## Minimum direct gap of Sr3HfTiO7 (I4mm) as a function of biaxial strain in the (110) plane

Here the minimum direct gap of Sr3HfTiO7 (I4mm) should come out at 2.03 eV, within 0.01 eV. The unknown is the biaxial strain in the (110) plane. We search for it with WC runs in SIESTA. The geometries come from an earlier relaxation with r2SCAN. Runs are only possible at 0, +0.75, +1.5 and +2.25 %.

At 0 %, the starting point, the value is 2.11 eV.
The first setting was the outermost one available. Its value was too high. So the remaining choices all lie on one side. We try +1.5 % next and obtain 2.07 eV.
That step went the right way but not far enough. We go further, to +2.25 %. This gives 2.03 eV.
This is within the tolerance, so the search ends.